Our task concerns MgSiO3 (P2_1/c). We look for the biaxial strain in the (010) plane at which its band gap is 7.129 eV, within 0.010 eV. The calculations use mBJ and run in VASP. All structures had been relaxed in advance. That relaxation used r2SCAN, a different method. Keep in mind that only a few settings are available. They are -1.6, -0.8, 0, +0.8 and +1.6 %.

Let us start with +1.6 %. The result is 6.943 eV. A result that is too low at the outermost setting leaves only one direction open. The subsequent run therefore used 0 %, for which the value was 7.043 eV. Let us use a straight line through the last two results. It suggests about -1.38 %. The closest setting we can run is -1.6 %. The result there is 7.152 eV. The results at -1.6 % and 0 % bracket the target. We choose -0.8 %, a setting between the two. The result is 7.097 eV. No setting hits the target this time. The neighbours -1.6 % and -0.8 % give results on either side of 7.129 eV. Neither is within the tolerance. The nearer one is -1.6 %, at 7.152 eV. If we join the two results with a straight line, it reaches the target at about -1.27 %.